The aim is to find, among 12 crystals that contain cobalt, a crystal whose volume per atom is 23.5 Å³ to within 0.5 Å³. Candidates are calculated one after another using PBE in VASP.

Known values of mean atomic mass for the candidates are listed in the following table.

| candidate | mean atomic mass (u) |
|---|---|
| ZrInCoAu (P4mm) | 115.49 |
| Sm2Ga2Co5 (R-3m) | 81.65 |
| HoIn2Co9 (P4/mbm) | 77.08 |
| Y2Co3Ge5 (C2/c) | 71.78 |
| Nd2Al9Co3 (Cmcm) | 50.58 |
| Li2Co12As3P4 (P-6) | 50.94 |
| DyEr2Al8Co3 (Immm) | 63.55 |
| La11In9Co4 (Cmmm) | 116.55 |
| Fe2CoNi (Cmmm) | 57.33 |
| Sr4CoPd4P5 (Cmcm) | 70.71 |
| Lu8Ga3Co (P6_3mc) | 138.99 |
| CoAg2Sn (Pm) | 98.35 |

Among crystals that contain cobalt, a higher mean atomic mass has in earlier results mostly gone together with a larger volume per atom. The search makes use of this tendency.

1. The first result, for Sm2Ga2Co5, is 15.4 Å³.
2. Being too low, the last result points to a higher mean atomic mass. Lu8Ga3Co, with 138.99 u, is calculated next and gives 23.4 Å³.

This candidate satisfies the target within the tolerance, which completes the search after two runs.